**Selection from crystals of two elements on the basis of band gap**

This memo sets out a search among 12 crystals of two elements for a band gap of 2.0 eV within 0.1 eV, calculating one candidate at a time with SCAN in VASP. Before these calculations, all structures had been relaxed using rev-vdW-DF2. The following table gives the known mean atomic mass for every candidate.

```json
[
  {"candidate": "FeTe2 (P6_3/mmc)", "mean atomic mass (u)": 104},
  {"candidate": "MoTe2 (P6_3/mmc)", "mean atomic mass (u)": 117},
  {"candidate": "Si5Pb3 (P3m1)", "mean atomic mass (u)": 95},
  {"candidate": "SnO (Pmn2_1)", "mean atomic mass (u)": 67},
  {"candidate": "MoSe2 (R3m)", "mean atomic mass (u)": 85},
  {"candidate": "SnSe (Pnma)", "mean atomic mass (u)": 99},
  {"candidate": "FeTe2 (Pnnm)", "mean atomic mass (u)": 104},
  {"candidate": "MoO3 (Pnma)", "mean atomic mass (u)": 36},
  {"candidate": "MoO3 (P2_1/m)", "mean atomic mass (u)": 36},
  {"candidate": "WO2 (R3m)", "mean atomic mass (u)": 72},
  {"candidate": "Bi2Te (P4/nmm)", "mean atomic mass (u)": 182},
  {"candidate": "MoO3 (Cmcm)", "mean atomic mass (u)": 36}
]
```

The selection draws on earlier results for crystals of two elements, in which a higher mean atomic mass has mostly been accompanied by a smaller band gap.

First candidate: MoSe2, giving a band gap of 1.0 eV. This is below the target, so a crystal with a lower mean atomic mass was chosen next: MoO3 (Pnma), whose mean atomic mass is 36 u. It gives 2.0 eV. This crystal fits the target, and the search stops here.